## Finding a crystal with the required effective electron mass among crystals of space group Pm

Problem: which of the 11 crystals of space group Pm has an effective electron mass of 0.230 mₑ, to within 0.010 mₑ? The effective electron mass is calculated with PBE in CP2K, one candidate at a time. Earlier calculations give the band gap of each candidate, listed below.

| candidate | band gap (eV) |
|---|---|
| ScAlGa2N4 | 2.6 |
| Bi2Sb2Te5Se | 0.4 |
| ZrSi4GeN8 | 2.4 |
| ZnAl2GeN4 | 1.4 |
| Hf2GeN4 | 1.3 |
| Ge5SnN8 | 1.2 |
| BiSb3Te4Se2 | 0.4 |
| Ge3PbTe2SeS | 0.3 |
| SiGe2SnO8 | 1.1 |
| Al2In4AsP5 | 0.8 |
| Ba7SrZn4S12 | 2.2 |

Earlier results for crystals of space group Pm show that those with a larger band gap mostly have a larger effective electron mass. This guides the choice.

First, BiSb3Te4Se2: 0.126 mₑ. Too low, so Al2In4AsP5 is tried next, with its larger band gap of 0.8 eV. Result: 0.083 mₑ. Against expectation, Al2In4AsP5 moved away from the target. The band gap is therefore not decisive on its own. The search continues. Since the value falls short of the target, we choose a larger band gap: ZnAl2GeN4 (1.4 eV), which gives 0.228 mₑ. This is the crystal we were looking for, so the search ends here.